The target was a density of 8.21 g/cm³, with a tolerance of 0.20 g/cm³, and the candidates were 12 crystals that contain niobium. Each run used SevenNet-0 in SevenNet and covered a single candidate.

For every candidate, the mean atomic mass had been known beforehand. The table below gave it.

```
candidate               mean atomic mass (u)
Ta3NbO8 (P2/m)                         63.65
NbSi2 (P6_422)                         49.69
Mg2ScNbO6 (P4/mmm)                     28.25
NbMn2 (P6_3/mmc)                       67.59
Ta2Nb4C3 (C2/m)                        85.51
Ba2CaNb4PbO12 (I4/mmm)                 54.28
NbAlC (P4/nmm)                         43.97
Ti2NbVO8 (Pmmm)                        30.63
TiNb5N6 (Cmmm)                         49.70
TaNbCo4 (Pmma)                         84.93
Li2NbAsO6 (R3)                         27.77
TiNbCu4 (F-43m)                        65.83
```

The choice was guided by earlier results for crystals that contain niobium: among them, a higher mean atomic mass mostly came with a higher density.

A first run was made for TiNb5N6, giving 7.48 g/cm³. The value lay below the target, so the search moved to a higher mean atomic mass. For Ba2CaNb4PbO12, with 54.28 u, the calculation gave 6.46 g/cm³. The result for Ba2CaNb4PbO12 moved away from the target, against the rule of thumb, so mean atomic mass was not all that counted. The search went on. Since the value was below the target, the search moved to a higher mean atomic mass with NbMn2, at 67.59 u, which gave 8.47 g/cm³. According to a straight line through the two latest points, the target corresponded to a mean atomic mass near 65.87 u. We chose TiNbCu4, whose mean atomic mass of 65.83 u came closest, and obtained 8.16 g/cm³. This crystal fell within the tolerance, so the search was complete after four runs.